Searching crystals that contain iron for a target mean nearest-neighbour distance

Among 10 crystals that contain iron, one with a mean nearest-neighbour distance of 2.1485 Å to within 0.0100 Å is sought. Each candidate in turn is calculated with LDA in VASP. Below, each candidate is listed with its mean atomic mass, which is already known.

| candidate | structure | mean atomic mass (u) |
|---|---|---|
| Fe4C | Pm-3m | 47.1 |
| Fe5Ni2Pt3 | P2/m | 98.2 |
| TiFeRhRe | P4mm | 98.2 |
| MnFe2Co2 | I4mm | 56.9 |
| FeRuSe4 | P2/m | 78.8 |
| Fe2CoPtB2 | Fmm2 | 64.6 |
| Fe7Pt | Im-3m | 73.2 |
| Fe3CoNiPd | P4mm | 65.3 |
| FeNi | CsCl type | 57.3 |
| Fe2Ni2Ir5Si | P4/mmm | 121.8 |

Since earlier results for crystals that contain iron mostly pair a higher mean atomic mass with a larger mean nearest-neighbour distance, the candidates are chosen accordingly. The first candidate is FeRuSe4, whose mean nearest-neighbour distance comes out as 2.3485 Å. Too high a result calls for a lower mean atomic mass. The choice falls on Fe4C, whose mean atomic mass is 47.1 u, and it gives 1.9737 Å. A straight line through the last two results suggests a mean atomic mass near 61.9 u. Fe2CoPtB2, at 64.6 u, is the nearest remaining candidate and yields 2.1483 Å. The search ends with Fe2CoPtB2, whose value of 2.1483 Å lies within the tolerance, after three runs.